To determine the biaxial strain in the (010) plane that gives PbZrO3 (Amm2) a volume per atom of 14.937 Å³ (within 0.020 Å³), I performed calculations with PET-OMat-S in UPET. Calculations are available only at the following settings: -1, -0.5, 0, +0.5 and +1 %.

The first run, at 0 %, gives 14.989 Å³. The search has so far produced a value that is too high. As stretching a crystal usually gives it more volume, the setting to try next is -1 %. Its result is 14.808 Å³. The straight line through the previous two results meets the target near -0.29 %. I chose -0.5 % as the closest setting and obtained 14.901 Å³. Between -0.5 % and 0 %, which are adjacent among the available settings, the result passes through 14.937 Å³, but neither setting gives a value within the tolerance. I therefore report -0.5 % as the closest, with 14.901 Å³. Linear interpolation places the target at about -0.30 %.